## Finding a prescribed effective hole mass within crystals of four elements

Using PBE in GPAW 26.7.0, we calculate the effective hole mass of one candidate after another from 16 crystals of four elements until one comes within 0.06 mₑ of 1.06 mₑ. Each candidate's minimum direct gap, known from earlier work of this kind, is given in the table that follows.

```
candidate           minimum direct gap (eV)
AlGa3AsP3 (Cm)                          1.3
MgPbTeSe (P3m1)                         1.8
ZnAl6SnN8 (Pm)                          2.2
MgPb4Te2Se3 (Cm)                        0.9
YScGaN3 (P3m1)                          1.9
SiSn2CO8 (C2)                           2.5
KScTi2O6 (I-42m)                        2.0
BaSn2PbO6 (I-42m)                       1.4
CaAl4PbSe8 (P422)                       2.6
BaCaRe2H18 (P-3m1)                      3.5
CuAuHgI4 (P222)                         0.5
MgZn5Cd2S8 (P3m1)                       1.6
MgCd2SnS4 (Pmm2)                        1.7
Bi4PClO4 (C2/m)                         0.5
K2SrSnCl6 (P4/mmm)                      1.7
ZrHf2TiO8 (I-42m)                       3.5
```

Earlier results for crystals of four elements show that those with a larger minimum direct gap mostly have a larger effective hole mass. This guides the choice of the next candidate.

The first candidate is YScGaN3, whose effective hole mass comes out as 0.63 mₑ. The result is below the target. We therefore move to a larger minimum direct gap and take KScTi2O6 (2.0 eV), which gives 1.09 mₑ. This is the crystal that was sought, so the search stops after two runs.